### Selection from crystals of four elements by effective hole mass

Among 11 crystals of four elements, a crystal with an effective hole mass of 0.56 mₑ, within 0.03 mₑ, is sought. Each candidate is calculated in turn with vdW-DF-cx using SIESTA 5.4.2. The band gap of each candidate is known from earlier calculations and is listed below.

\begin{tabular}{lr}
\hline
candidate & band gap (eV) \\
\hline
ZnCdSeS (R3m) & 1.230 \\
Li2ZnSnS4 (I-4) & 2.057 \\
Be3CdTe2S2 (R3m) & 1.618 \\
YSc6InN8 (Cmmm) & 0.390 \\
GaBAsN (P-6m2) & 0.764 \\
Li2HfWO6 (R3) & 3.033 \\
HfBN2Cl (I-4m2) & 2.818 \\
Sc2AlInN4 (P4/mmm) & 0.830 \\
Cd4P6ICl (C2) & 1.114 \\
MgIn2GeN4 (I-4) & 0.812 \\
ZrHfPb2O6 (I4mm) & 2.247 \\
\hline
\end{tabular}

In earlier results for crystals of four elements, the effective hole mass is mostly larger when the band gap is larger. This relation is used to select the next candidate. The calculation for Sc2AlInN4, chosen first, gives an effective hole mass of 0.28 mₑ. With the result too low, the search turns to a larger band gap. ZnCdSeS, with 1.230 eV, gives 0.26 mₑ. For ZnCdSeS, the result departed from the target, in contrast to the expected trend. This shows that the band gap alone does not decide the result. The search continues. With the result too low, the search turns to a larger band gap. Be3CdTe2S2, with 1.618 eV, gives 0.36 mₑ. Drawing a straight line through the two latest results gives a band gap of roughly 2.394 eV. Among the candidates left, ZrHfPb2O6 (2.247 eV) is closest and gives 0.56 mₑ. This crystal therefore meets the criterion, and the search stops after four runs.